The aim is to find a crystal among 8 crystals of space group Cmmm whose Fermi velocity is 6.1 ×10⁵ m/s, accurate to 0.1 ×10⁵ m/s. Candidates are run one at a time with PBE in FLEUR. The crystal structures were relaxed beforehand with r2SCAN. We already have the mean atomic mass for all the candidates. It is given in the table below.

| candidate | mean atomic mass (u) |
|---|---|
| HfSi | 103.29 |
| NbSi | 60.50 |
| TaSi | 104.52 |
| Ti2AlCu | 46.57 |
| ZrSi | 59.65 |
| TiSi | 37.98 |
| VSi | 39.51 |
| AlMo | 61.47 |

Previous results for crystals of space group Cmmm point to a trend: a higher mean atomic mass mostly comes with a higher Fermi velocity. The search follows this trend.

The first candidate is TaSi, and its Fermi velocity comes out as 8.3 ×10⁵ m/s.

This is above the target, so we move to a crystal with a lower mean atomic mass, namely AlMo (61.47 u), which gives 6.1 ×10⁵ m/s.

This is the crystal in question, found after two runs.